Let us find, among 13 crystals that contain titanium, one whose mean nearest-neighbour distance is 2.21 Å within 0.02 Å. We calculate the candidates one by one with MACE-MPA-0 in MACE. Each candidate's mean atomic mass is known in advance and listed here.

\begin{tabular}{lrr}
\hline
candidate & structure & mean atomic mass (u) \\
\hline
BaTiPb2O6 & P4mm & 69.56 \\
NaLiLa2Ti4O12 & I4/mmm & 34.56 \\
Hf2TiNbO8 & Cmmm & 52.15 \\
TiGaSb & Fdd2 & 79.78 \\
Ti2NiPtSn2 & R3m & 97.82 \\
ScTiAl2O6 & R3 & 24.28 \\
TiTaAl3Co3 & R-3m & 60.82 \\
K4TiO4 & P-1 & 29.81 \\
CaTi4S8 & R-3m & 37.54 \\
HfTi2N3 & P-3m1 & 52.71 \\
Ti2Ga & P6\_3/mmc & 55.15 \\
Ti8BiO7 & Cmmm & 43.99 \\
TiPbSO2 & P4/mmm & 63.83 \\
\hline
\end{tabular}

Earlier results for crystals that contain titanium show that those with a higher mean atomic mass mostly have a larger mean nearest-neighbour distance. We use this to guide the choice.

1. As a first try we take TiPbSO2. The calculated mean nearest-neighbour distance is 2.25 Å.
2. Since the result exceeds the target, the next candidate has a lower mean atomic mass. This is TiTaAl3Co3 (60.82 u), which gives 2.65 Å.
3. Contrary to what we expected, TiTaAl3Co3 is further from the target. Clearly, more than the mean atomic mass matters. Since the result exceeds the target, the next candidate has a lower mean atomic mass. This is K4TiO4 (29.81 u), which gives 2.22 Å.

That matches the target of 2.21 Å, so the search ends with this crystal.